This search looked among 13 crystals that contain molybdenum for one with a Debye temperature of 322.4 K, within 10.0 K, calculating one candidate after another with PET-OMAD-S in UPET 0.3.1. For all candidates the mean atomic mass was known in advance:

```
candidate	structure	mean atomic mass (u)
WMo2Sn6	C222	120.9
AlMo	Cmmm	61.5
ScTaMo2	P2/m	104.5
WMoC	Pmn2_1	97.3
Mo6C5	C2/m	57.8
WMoN2	Amm2	77.0
Ti4Al3Mo	Cm	46.0
HfNb2Mo3N6	P-6m2	61.3
Ta3MoSe6	R3	111.3
TaWMo2Si4Ge4	Imm2	80.0
W2MoS8O	Cmmm	61.3
TaMoN2	P4/mmm	76.2
IrMoO5	Amm2	52.6
```

Earlier results for crystals that contain molybdenum showed that those with a higher mean atomic mass mostly had a lower Debye temperature. This guided the choice of candidates.

The search began with WMoN2, which gave 474.0 K. This was too high, so a crystal with a higher mean atomic mass came next: Ta3MoSe6, whose mean atomic mass was 111.3 u. It gave 315.7 K. That result was within the tolerance, and the search among the crystals ended with this one.